Finding the biaxial strain in the (001) plane that gives GaAs (zinc blende) the mean nearest-neighbour distance we want

This example shows how to search for the biaxial strain in the (001) plane that brings the mean nearest-neighbour distance of GaAs (zinc blende) to 2.392 Å, within 0.002 Å. Each run is a PET-OMAD-S+D3(BJ) calculation in UPET. You cannot pick any setting you like, though. A run can be carried out at -4.5, -3, -1.5 and 0 % only.

The first run, at 0 %, gives 2.426 Å. So far the value is too high. Since stretching a crystal usually moves its atoms apart, the next setting to try is -1.5 %, which gives 2.415 Å. A linear estimate from the last two runs points to about -4.6 %. The nearest setting we can use is -4.5 %, and it gives 2.392 Å. That falls within the tolerance, and the search is complete.